Let's find which shear strain between [1-100] and [11-20] brings the band gap of HfSnS4 (P3m1) to 2.29 eV, within 0.01 eV. The calculations use GLLB-SC in GPAW 26.7.0. We took the structures as relaxed with r2SCAN+D3(BJ) and then ran the calculations on them. The set of possible runs is limited to 0, +0.75, +1.5 and +2.25 %.

We start at +2.25 % and get 2.12 eV. So the opening run was at the edge of the range, and it gave too low a value. There is no room to go further out, which means every remaining candidate is on one side. We take +0.75 % next and get 2.25 eV. A linear estimate from the last two points puts the target near +0.29 %. So we go to 0 %, the closest available setting, and get 2.29 eV. This result is within the tolerance, which ends the search.